**Search over biaxial strain in the (001) plane for a given density of Si5Ge3 (Amm2)**

Aim: find the biaxial strain in the (001) plane at which the density of Si5Ge3 (Amm2) reaches 3.415 g/cm³, within 0.009 g/cm³. Calculations with r2SCAN in VASP 6.6.1 answer this. Runs are possible only at 0, +1.5, +3 and +4.5 %.

First run at +4.5 %. Result: 3.356 g/cm³. Result so far: too low. From physics, stretching a crystal usually lowers its density. The search therefore continues with +1.5 %, which gives 3.477 g/cm³. The last two runs define a straight line. It meets the target near +3.0 %. The closest setting is +3 %, which gives 3.414 g/cm³. The target 3.415 g/cm³ is met within the tolerance. The search ends here.